Using GPAW with GLLB-SC, we determine the pressure at which the minimum direct gap of CO2 (rutile) comes to 10.821 eV, allowing a tolerance of 0.050 eV. The geometries were taken from a preceding relaxation with r2SCAN+rVV10. Runs are limited to 0, 2, 4 and 6 GPa, and no intermediate settings are available.

We begin at 0 GPa, which gives 11.524 eV. At the extreme setting used first, the value was too high. Settings on one side are therefore the only ones left, and 2 GPa was tried next. It gave 11.149 eV. The last two results define a straight line that meets the target at about 3.7 GPa. At 4 GPa, the nearest setting available, the value is 10.833 eV. With this, the target of 10.821 eV is met within the tolerance, and the search stops here.